# Screening films with (11-20) faces by surface energy

Which of 10 films with (11-20) faces has a surface energy of 0.42 J/m², within 0.07 J/m²? The surface energy is calculated for one candidate at a time, with PET-OMat-S+D3(BJ) in UPET 0.3.1. We start from earlier calculations. They give the following mean nearest-neighbour distance for the candidates.

```
candidate            crystal structure    film  mean nearest-neighbour distance (Å)
Mg3HgTe2S2(11-20)                 P3m1   6.5 Å                               2.5186
Al2GaAsP2(11-20)                  P3m1   7.8 Å                               2.3537
AlTlAsP(11-20)                    P3m1  10.3 Å                               2.4552
Na2PdC2(11-20)                   P-3m1   4.5 Å                               1.8909
TiSiC2(11-20)                   P6_3mc   6.5 Å                               1.8699
CdHgTeS(11-20)                     R3m   4.4 Å                               2.5638
ZnTe(11-20)                   wurtzite   8.6 Å                               2.6029
ZrRuN2(11-20)                     R-3m   8.3 Å                               2.1391
Ga2In3Sb2As3(11-20)                R3m   8.8 Å                               2.5938
MgCdSe2(11-20)                    P3m1   6.5 Å                               2.5565
```

Earlier results for films with (11-20) faces show a trend. Those with a larger mean nearest-neighbour distance mostly have a lower surface energy. This guides the choice.

We start with Na2PdC2(11-20). The result is 0.59 J/m².

Above target, so the search turns to a larger mean nearest-neighbour distance. ZrRuN2(11-20) has 2.1391 Å and gives 3.24 J/m².

For ZrRuN2(11-20), the value went the wrong way. So mean nearest-neighbour distance alone does not decide the result. We continue. Since that is too high, we choose ZnTe(11-20), with a larger mean nearest-neighbour distance of 2.6029 Å, and obtain 0.41 J/m².

It meets the tolerance. This crystal is the answer, found after three runs.